We searched among 12 crystals of space group Pmm2 for one with a shear modulus of 76.51 GPa, within 3.00 GPa, calculating the shear modulus with MACE-MPA-0+D3(BJ) in MACE for one candidate at a time. For each candidate, the formation energy obtained in earlier calculations is given in the table below.

| candidate | formation energy (eV/atom) |
|---|---|
| Cd4Hg4Te6SeS | -0.26 |
| La2HSe2I | -1.68 |
| BaSn2PbO6 | -2.05 |
| MgZnI2Br2 | -1.24 |
| ZnSn3O4 | -1.38 |
| Zn2Cd2GeSnO8 | -1.58 |
| Al2In2Bi3P | 0.03 |
| WMo3S8 | -0.98 |
| KLaZr2O6 | -3.38 |
| Cd8Te6SeS | -0.41 |
| SrSn2PbO6 | -2.05 |
| Al2GaInSb4 | -0.08 |

Earlier results for crystals of space group Pmm2 show that those with a higher formation energy mostly have a lower shear modulus, and this trend guided the choice among the candidates.

For the first candidate, Al2In2Bi3P, we obtain a shear modulus of 14.06 GPa.

The value falls short of the target, and we therefore selected BaSn2PbO6, whose formation energy of -2.05 eV/atom is lower. Its calculation gives 78.43 GPa.

The crystal thus meets the target of 76.51 GPa within the tolerance and is the one the search was aimed at.